There are 11 crystals that contain selenium to choose from. The aim is a Debye temperature of 186 K, within 2 K. Candidates are calculated one after the other with PET-OMat-S in UPET 0.3.1. We begin with known results. Earlier calculations provide the volume per atom of each candidate, as listed below.

| candidate | volume per atom (Å³) |
|---|---|
| MgCu2SiSe4 (I-42m) | 22.5 |
| Hg3SeS2 (P3m1) | 28.2 |
| MgZnCd2Se4 (Imm2) | 27.5 |
| Hg6TeSeS4 (P3m1) | 29.2 |
| Cd12TeSe9S2 (Cm) | 29.7 |
| Cd2Hg2Te2SeS (Pmm2) | 32.4 |
| Cd5TeSe2S2 (I-4m2) | 29.5 |
| InAgSe2 (R-3m) | 23.0 |
| Ge6Te5Se (Cm) | 27.7 |
| MgHg4SeS4 (R3m) | 26.9 |
| Hg2SnTe2Se (P-3m1) | 28.7 |

Earlier results for crystals that contain selenium show a pattern. Those with a larger volume per atom mostly have a lower Debye temperature. This guides the choice of candidates.

The first candidate is MgHg4SeS4. Its Debye temperature comes out as 178 K. The result lies below the target. We therefore turn to a crystal with a smaller volume per atom: InAgSe2, at 23.0 Å³. Its value is 185 K. This is the crystal we were looking for.